Looking for the strain along [0001] under uniaxial stress that gives AlCuO2 (P6_3/mmc) the wanted maximum zone-centre phonon frequency without LO shift

This search looks for the strain along [0001] under uniaxial stress that brings the maximum zone-centre phonon frequency without LO shift of AlCuO2 (P6_3/mmc) to 1182.9 cm⁻¹ (tolerance 10.0 cm⁻¹). Calculations use rigid-ion Morse in LAMMPS. The available settings are limited to -4.5, -3, -1.5 and 0 %, and the answer must be sought among these.

First run at 0 %: 978.6 cm⁻¹. First run was at the edge of the available settings, and the value fell short. That leaves only settings on one side to try. Running -3 % next: 1108.3 cm⁻¹. From a straight line through the two latest results, the target should be near -4.7 %. At -4.5 %, the closest option, the result is 1176.2 cm⁻¹. This falls within the tolerance of the target, and the search ends after three runs.